Selecting from crystals of space group C2/c by density

The question was which of 12 crystals of space group C2/c had a density of 7.175 g/cm³, within 0.200 g/cm³. The density was calculated for one candidate at a time with PBEsol in SIESTA.

The mean atomic mass of each candidate was already known and is listed in the following table.

\begin{tabular}{lr}
\hline
candidate & mean atomic mass (u) \\
\hline
PdP2 & 56.1 \\
NaNiTe2 & 84.2 \\
NaNiS2 & 36.5 \\
Pb3Te2Se & 159.3 \\
Mg2SeS & 39.9 \\
Pt4B3 & 116.1 \\
NiSi & 43.4 \\
LaBiO4 & 68.6 \\
HfTi2CN2 & 52.4 \\
InAgO & 79.6 \\
NaNiSe2 & 59.9 \\
PdAs2 & 85.4 \\
\hline
\end{tabular}

In selecting candidates, I relied on the trend found earlier for crystals of space group C2/c: those with a higher mean atomic mass mostly showed a higher density. The search began with InAgO, which gave 6.835 g/cm³. The result was too low. A candidate with a higher mean atomic mass was therefore chosen, PdAs2 at 85.4 u, and it gave 7.290 g/cm³. With this result the crystal being looked for had been found, after two runs.